Calculations with LDA in VASP are used to identify, among 15 crystals that contain zinc, a crystal with a Young's modulus of 132.97 GPa, within 4.00 GPa. Candidates are taken one at a time. The formation energy of each candidate, known from earlier calculations, is listed in the following table.

| candidate | structure | formation energy (eV/atom) |
|---|---|---|
| ZnCd3Te2Se2 | Cmm2 | -0.44 |
| ZnSnO3 | C2/m | -1.88 |
| Mg2ZnCdO4 | P3m1 | -2.20 |
| MgZnF4 | Cmmm | -3.16 |
| ZnCdSn2O6 | R3 | -1.81 |
| Zn3Te2Se | P3m1 | -0.46 |
| ZnGa2Se2S2 | Cmm2 | -0.71 |
| ZnO | P4_2/mnm | -1.69 |
| ZnAg3 | Cmmm | -0.03 |
| Zn4SeO7 | F-43m | -1.27 |
| ZnCd2Hg3Te6 | Cm | -0.24 |
| MgZn2Se3 | Imm2 | -0.84 |
| Mg4ZnO5 | Immm | -2.83 |
| Ca2ZnO3 | P-3m1 | -2.79 |
| ZnHg2Te3 | Imm2 | -0.22 |

The choice was guided by a trend found in earlier results for crystals that contain zinc: where the formation energy is higher, the Young's modulus is mostly lower.

1. The first candidate is Zn4SeO7, with a calculated Young's modulus of 85.53 GPa.
2. To raise the result, a candidate with a lower formation energy is selected: ZnSnO3 (-1.88 eV/atom), giving 130.86 GPa.

This crystal is therefore the one sought.